Tuning the volume per atom of SiGe (Cm) by strain along [100] under uniaxial stress

Task: find the strain along [100] under uniaxial stress at which SiGe (Cm) has a volume per atom of 21.65 Å³ (tolerance 0.03 Å³). Method: Tersoff, in LAMMPS. Runs can be made only at -3, -1.5, 0, +1.5 and +3 %.

The first run is at −1.5 % and gives 21.11 Å³. It is known that stretching a crystal usually gives it more volume. With the value too low, the search moves to +1.5 %, which gives 21.46 Å³. Estimate (straight line, last two runs): +3.1 %. Available setting closest to it: +3 %, with 21.64 Å³. This is close enough to the target, and the search ends here after three runs.